**Searching crystals that contain potassium for a chosen formation energy**

This search goes through 11 crystals that contain potassium to find one with a formation energy of −1.121 eV/atom, within 0.100 eV/atom. The formation energy is calculated with LDA in VASP 6.6.1, one candidate at a time. Since the volume per atom of each candidate was calculated earlier, we can list it right away:

| candidate | structure | volume per atom (Å³) |
|---|---|---|
| RbKGe2O3 | R-3m | 18.465 |
| K2Zn3TeN2 | P6/mmm | 24.041 |
| KCuTe | P4/nmm | 24.998 |
| KLaHf2O6 | Pmm2 | 13.312 |
| KTlTeCl6 | P4_2/mmc | 25.865 |
| K2PtSeS | Pmmm | 23.910 |
| KGe3P3 | Pmc2_1 | 23.965 |
| K4BrCl3 | Pmmm | 25.182 |
| KTi2AlO6 | Amm2 | 15.441 |
| KLiNb2S6 | R32 | 20.205 |
| K5AuAsP | P6_3mc | 30.771 |

Since earlier results for crystals that contain potassium show that a larger volume per atom mostly comes with a higher formation energy, the volume per atom gives us a hint about where to look.

We begin with K2Zn3TeN2. Its calculated formation energy is −0.279 eV/atom. Because the result is too high, we choose KLiNb2S6, whose volume per atom of 20.205 Å³ is smaller. Its result is −1.024 eV/atom. This is the crystal we were looking for, so the search is finished.